Runs with PET-OMAD-S in UPET 0.3.1 are used to find the pressure at which ZrMo2 (cubic Laves) reaches a density of 8.98 g/cm³. A deviation of up to 0.02 g/cm³ is accepted. The settings available for runs are 0, 2.5, 5 and 10 GPa, and no others.

A run at 0 GPa comes first. It gives 8.81 g/cm³. The value so far is too low. We know that pressure raises the density. This points to 5 GPa as the next setting. It gives 9.05 g/cm³.

The last two runs, joined by a straight line, hit the target near 3.5 GPa. The closest available setting is 2.5 GPa, which gives 8.93 g/cm³. The target of 8.98 g/cm³ lies between the results for 2.5 GPa and 5 GPa. Neither result is within the tolerance. The closer one is 2.5 GPa, with 8.93 g/cm³. A straight line between the two results reaches the target at about 3.5 GPa.